The target is a band gap of 0.77 eV, with a tolerance of 0.06 eV. There are 9 crystals of three elements to choose from. Each band gap comes from a PBE calculation in Elk. Geometries were taken from an LDA relaxation done beforehand.

The mean atomic mass is already known for each candidate. It is listed below.

```
candidate,structure,mean atomic mass (u)
LiZnSb,P6_3mc,65
Al3As2P,I-4m2,44
Na3ClO,Pm-3m,24
NaCdP,P6_3mc,55
BaSn2Bi2,P-3m1,159
TaNbN2,P-6m2,75
ScInN2,P4/mmm,47
BaPb2Bi2,P-3m1,194
NaMgP,P6_3mc,26
```

Candidates are chosen with one trend in mind. In earlier results for crystals of three elements, those with a higher mean atomic mass mostly show a smaller band gap.

1. The search starts with LiZnSb. The result is 0.50 eV.
2. The result is below the target. The next candidate should have a lower mean atomic mass. That is Al3As2P, at 44 u, which gives 1.43 eV.
3. From a straight line through the last two results, the mean atomic mass should be about 59 u. NaCdP, with 55 u, is the nearest one left. It gives 0.29 eV.
4. The last two results, joined by a straight line, suggest a mean atomic mass of about 50 u. ScInN2 is nearest among those left, at 47 u. It gives 0.73 eV.

This crystal meets the target. No further candidates were checked.